This section determines the biaxial strain in the (001) plane at which Ta2NbN3 (Cm) has a density of 12.72 g/cm³, within 0.04 g/cm³, using PBEsol in VASP. Calculations can only be run at -2, -1, 0, +1 and +2 %.

A first run at 0 % results in 12.91 g/cm³.

It is known that stretching a crystal usually lowers its density. As the current value is too high, the next setting is +1 %, and it gives 12.73 g/cm³. Since the result falls within the tolerance of the target, the search ends.